Calculations with MACE-MPA-0+D3(BJ) in MACE, one candidate at a time, should find which of 10 crystals of space group R3 has a transverse speed of sound of 3.049 km/s within 0.100 km/s. For each candidate, the volume per atom is already known from earlier calculations:

| candidate | volume per atom (Å³) |
|---|---|
| MgZnSi2O6 | 8.97 |
| MgZnGe2O6 | 9.99 |
| MgZnSn2O6 | 11.55 |
| Ca2TiSnO6 | 12.89 |
| ScGa2InO6 | 10.98 |
| CsCdAs3O6 | 20.34 |
| La2TiBiO6 | 16.01 |
| ZrCdAu6S6 | 23.22 |
| ScGa5N6 | 11.73 |
| CaCdSn2O6 | 13.41 |

To choose among the candidates, the search uses what earlier results show for crystals of space group R3, namely that a larger volume per atom mostly comes with a lower transverse speed of sound.

A first calculation for MgZnSi2O6 yields 4.712 km/s. The result lies above the target. We therefore turn to La2TiBiO6, whose volume per atom of 16.01 Å³ is larger, and obtain 2.081 km/s. From a straight line through the last two results, the target corresponds to a volume per atom of about 13.42 Å³. Of the crystals left, CaCdSn2O6 (13.41 Å³) fits best and returns 2.927 km/s. Joining the last two results by a straight line, we expect the target at a volume per atom of about 13.04 Å³. Ca2TiSnO6, at 12.89 Å³, lies nearest and gives 3.618 km/s. The results collected so far and the rule behind the search point to a volume per atom between 12.89 Å³ and 13.41 Å³. The untried candidates do not reach into this window, so the search closes without a find. Of the crystals computed, CaCdSn2O6 comes closest, with 2.927 km/s.